This search covers 9 crystals that contain oxygen, and the aim is a Young's modulus of 414.8 GPa within 7.0 GPa. Candidates are calculated one by one with TPSS in VASP 6.6.1.

The table below lists the volume per atom for each candidate, taken from earlier calculations.

| candidate | structure | volume per atom (Å³) |
|---|---|---|
| WO3 | ReO3 type | 14.1 |
| MgO | rock salt | 9.5 |
| TiSiO4 | Cmmm | 9.3 |
| MgO | P6_3/mmc | 11.2 |
| SnPbO3 | cubic perovskite | 13.6 |
| PbZrO3 | cubic perovskite | 14.4 |
| PbTiO3 | cubic perovskite | 12.2 |
| HfPbO3 | cubic perovskite | 14.1 |
| SiGeO4 | Cmmm | 8.8 |

For crystals that contain oxygen, earlier results point to a link: a larger volume per atom usually comes with a lower Young's modulus. The search uses this as a guide.

First in line is WO3, whose Young's modulus is 328.1 GPa.

With the result too low, PbTiO3 is chosen for its smaller volume per atom of 12.2 Å³. It yields 258.8 GPa.

With PbTiO3, the result moves away from the target, so the volume per atom cannot be all that matters. The search proceeds. With the result too low, SiGeO4 is chosen for its smaller volume per atom of 8.8 Å³. It yields 412.3 GPa.

Thus the crystal being looked for is found after three runs.